For TiO2 (I4_1/amd), the biaxial strain in the (110) plane is sought at which the volume per atom equals 11.502 Å³ to within 0.020 Å³. The calculations use PET-OMat-S in UPET 0.3.1. The available settings are limited to -3, -2, -1 and 0 %, and no runs can be made at other values.

Starting at 0 %, the result is 11.726 Å³. As stretching a crystal usually gives it more volume, and the present result is too high, the setting -2 % lies on the appropriate side. Its run gives 11.501 Å³.

The run at -2 % gives 11.501 Å³, which meets the target. Two runs were needed in total. Interpolating between the runs gives about -1.99 % for a value of exactly 11.502 Å³.